Calculations with UPET 0.3.1, using PET-OMat-S, are employed to determine the biaxial strain in the (001) plane at which the mean nearest-neighbour distance of YCr5Fe7 (Imm2) equals 2.353 Å to within 0.002 Å. Calculations are, however, available only at -2, -1, 0, +1 and +2 %, so the answer must be drawn from these settings alone.

A first calculation at +2 % produces 2.366 Å. 0 % is the setting taken next. The reasoning is straightforward: the value is at present too high, and stretching a crystal usually moves its atoms apart. At 0 % the calculation gives 2.354 Å. The search ends at 0 %, which gives 2.354 Å and thus meets the target of 2.353 Å. It required two runs.